### The minimum direct gap of crystals that contain nitrogen and the choice of a crystal

The task is to find which of 12 crystals that contain nitrogen has a minimum direct gap of 2.02 eV, within 0.10 eV. The minimum direct gap is calculated with HSE06@PBE in GPAW 26.7.0, one candidate at a time. All crystal structures were first relaxed with a different method, namely PBEsol, and then used in these calculations.

Before any calculation, we have the mean atomic mass of each candidate, as listed below.

| candidate | structure | mean atomic mass (u) |
|---|---|---|
| HfSiGe4N8 | R3m | 43.51 |
| Si3N4 | P6_3/m | 20.04 |
| Ge5SnN8 | Pm | 42.42 |
| Na2TaNO6 | R32 | 33.69 |
| ZrSi2N4 | P2_1/m | 29.06 |
| AlN | zinc blende | 20.49 |
| TaInN2O | C2/m | 67.96 |
| Y6AlGaN8 | P3m1 | 46.39 |
| Be2CdN2 | P-3m1 | 31.69 |
| AlGaIn2N4 | Pc | 47.80 |
| GaB3P2N2 | P3m1 | 24.01 |
| Y4AlInN6 | P3m1 | 48.46 |

In earlier results for crystals that contain nitrogen, the crystals whose mean atomic mass is higher mostly have a minimum direct gap that is smaller. This trend guides the choice.

The search starts with AlN. Its minimum direct gap is 5.44 eV. Since the value is too high, the next candidate is Y4AlInN6, with a higher mean atomic mass of 48.46 u. Its result is 2.32 eV. To bring the value down, we move to a higher mean atomic mass and take TaInN2O, at 67.96 u. The calculation gives 1.99 eV. The result meets the target of 2.02 eV within the tolerance, and this crystal is the one sought.